## Finding the biaxial strain in the (0001) plane that gives GeC (P6_3mc) the wanted density

The aim was to find the biaxial strain in the (0001) plane at which GeC (P6_3mc) has a density of 5.591 g/cm³, to within 0.020 g/cm³, using MACE-MPA-0 calculations in MACE. Calculations are available only at -2, -1, 0, +1 and +2 %, so the answer is limited to these settings.

We started at -1 %, which gives 5.768 g/cm³.
Given that stretching a crystal usually lowers its density, a value that is too high points toward +1 %, and the run there gave 5.583 g/cm³.
This lies within the tolerance around the target of 5.591 g/cm³, so the search ends after two runs.
Between the runs, an interpolation places the exact value of 5.591 g/cm³ at roughly +0.91 %.